NaBr (rock salt): adjusting pressure to reach a set elastic constant C11

We looked for the pressure at which NaBr (rock salt) has an elastic constant C11 of 106.2 GPa, to within 3.0 GPa, using PBEsol in VASP 6.6.1. The possible settings were 0, 2, 4 and 6 GPa, and runs were restricted to these.

At 0 GPa, the first calculation gave 47.3 GPa. After the first run at the end of the range gave too low a value, the only settings left were on one side of it. We ran 4 GPa next. The result was 88.3 GPa. A straight line through the last two runs reached the target at about 5.7 GPa. The nearest available setting was 6 GPa, which gave 106.7 GPa. This was close enough to 106.2 GPa, which ended the search after three runs.